# Tuning the mean nearest-neighbour distance of Ga5Sb2As3 (Cm) through the biaxial strain in the (001) plane

For Ga5Sb2As3 (Cm), the goal is a mean nearest-neighbour distance of 2.504 Å within 0.002 Å, and MACE-MPA-0 calculations in MACE are used to find the biaxial strain in the (001) plane that achieves it. Because the runs could be performed only at -3.6, -2.4, -1.2 and 0 %, the search for the wanted value is restricted to these settings.

The first run, at 0 %, gives 2.527 Å. The value so far was too high. Because stretching a crystal usually moves its atoms apart, the next run used -2.4 %, which gave 2.505 Å. The result falls within the tolerance, which ends the search after two runs.